The task is to find, among 11 crystals of space group Cm that contain phosphorus, one with a formation energy of -0.3839 eV/atom, give or take 0.0300 eV/atom. Candidates are calculated one by one with MACE-MPA-0 in MACE. Here are the candidates alongside their volume per atom, as found in earlier calculations.

| candidate | volume per atom (Å³) |
|---|---|
| Al6AsP5 | 21.43 |
| TaNbP2 | 15.47 |
| Bi3SbPClO4 | 20.08 |
| Ga3InSb2AsP | 27.30 |
| Al12BiSb4AsP6 | 24.38 |
| Ga2In4Sb2AsP3 | 27.89 |
| AlGa7As5P3 | 22.52 |
| TaNb2AsP2 | 16.17 |
| Ga3In2As3P2 | 24.80 |
| Ca2Si2AsP2Br3 | 27.22 |
| Al6Ga2As7P | 23.11 |

Previous results for crystals of space group Cm that contain phosphorus suggest a useful rule: where the volume per atom is larger, the formation energy is mostly higher too. The search makes use of this.

1. We start with Ga2In4Sb2AsP3, which gives -0.2011 eV/atom.
2. That is too high, so the next candidate should have a smaller volume per atom: Ga3In2As3P2, with 24.80 Å³. It gives -0.3061 eV/atom.
3. A straight line through the last two results puts the target at a volume per atom of about 22.51 Å³. The nearest of the remaining candidates is AlGa7As5P3, at 22.52 Å³, and it gives -0.3986 eV/atom.

With that result, the search has found its crystal, after three runs.